## Identifying a crystal with a specified density among crystals of three elements

We sought the crystal among 11 crystals of three elements whose density is 6.7 g/cm³, within 0.1 g/cm³. The density was calculated for one candidate at a time with PBE+D3(BJ) in GPAW. Each candidate is listed below with its known mean atomic mass.

| candidate | structure | mean atomic mass (u) |
|---|---|---|
| Zn2SeS | P6_3mc | 60 |
| CdSiS3 | P3m1 | 47 |
| GaAlAs2 | P-4m2 | 62 |
| NbSbTe4 | P-6m2 | 121 |
| B2SbN | Cmm2 | 39 |
| Bi2Te2S | R-3m | 141 |
| BeGeN2 | P-6m2 | 27 |
| P2TeO8 | C2/m | 29 |
| Al8Se5S3 | Cm | 44 |
| LiAgGe | P6_3/mmc | 62 |
| Mo2Se3S | P-3m1 | 77 |

For crystals of three elements, earlier results indicate that the density is mostly higher where the mean atomic mass is higher. The choice of candidates follows this trend.

1. The first calculation, for Al8Se5S3, gave 3.1 g/cm³.
2. Since the value was below the target, we chose a crystal with a higher mean atomic mass. The choice was Bi2Te2S, at 141 u, which gave 7.7 g/cm³.
3. From the last two results, a linear estimate puts the target at a mean atomic mass of roughly 120 u. Among those left, NbSbTe4 is nearest with 121 u. It yielded 7.4 g/cm³.
4. A linear estimate based on the last two results points to a mean atomic mass of about 74 u. The next candidate was therefore Mo2Se3S, at 77 u, which gave 6.7 g/cm³.

It is therefore the crystal that was looked for. The search required four runs.